# Li2Te (antifluorite): reaching a target maximum zone-centre phonon frequency without LO shift by varying the strain along [001] under uniaxial stress

The question here is at which strain along [001] under uniaxial stress the maximum zone-centre phonon frequency without LO shift of Li2Te (antifluorite) comes to 318.28 cm⁻¹, to within 2.00 cm⁻¹. Calculations with PBEsol in Quantum ESPRESSO are used to find it. For this question, results are available only for -4.5, -3, -1.5 and 0 %.

At 0 %, the first calculation yields 307.16 cm⁻¹. Since the first run sat at an extreme setting and gave too low a value, only one direction is left to search. The next run used −3 %. It gave 328.29 cm⁻¹.

By a linear estimate through the last two runs, the target lies near −1.6 %. The run at −1.5 %, the nearest available setting, gives 317.42 cm⁻¹. This value is close enough to the target, so the search is finished.